The task is to find the biaxial strain in the (111) plane at which the volume per atom of PbS (rock salt) reaches 25.71 Å³, within 0.04 Å³. We answer this with PBEsol calculations in the unnamed code. Runs can only be done at the following settings: -2, -1, 0, +1 and +2 %.

The first setting is +1 %, which gives 25.94 Å³. It helps to remember that stretching a crystal usually gives it more volume. Our value is too high, so 0 % is the next setting on the right side, and it gives 25.71 Å³. This is within the tolerance of the target, so the search stops here.